Adjustment of the density of La2CrNiO6 (R-3) by variation of the biaxial strain in the (0001) plane

This page records a search for the biaxial strain in the (0001) plane that gives La2CrNiO6 (R-3) a density of 6.443 g/cm³, within 0.010 g/cm³. All runs were made with SevenNet-l3i5 in SevenNet 0.13.0. No settings other than 0, +1, +2 and +3 % are accessible for the runs.

A starting run at 0 % yields 6.676 g/cm³.

It is known that stretching a crystal usually lowers its density. With the current value too high, the search was therefore moved to +1 %, which gave 6.600 g/cm³.

From a straight line through the last two results, the target is expected near +3.1 %. The run is made at +3 % and gives 6.450 g/cm³.

6.450 g/cm³ at +3 % is within the tolerance, so the target is met.